The question is at which pressure the lattice parameter c of W3MoS8 (P-6m2) reaches 23.651 Å, within 0.070 Å. We answer it with PBE+D3(BJ) calculations in VASP. Keep in mind that the calculations are available at 0, 2, 4 and 8 GPa and at no other settings.

The first run, at 8 GPa, gives 22.834 Å. At this point the result is too low. It is known that pressure usually shortens the lattice parameters. Following that, the next run uses 4 GPa, and the value there is 23.334 Å.

A linear estimate from the last two runs puts the target near 1.5 GPa. We run at 2 GPa, the closest available setting, and get 23.697 Å. This falls inside the tolerance, so no further runs are needed. In total the search took three runs.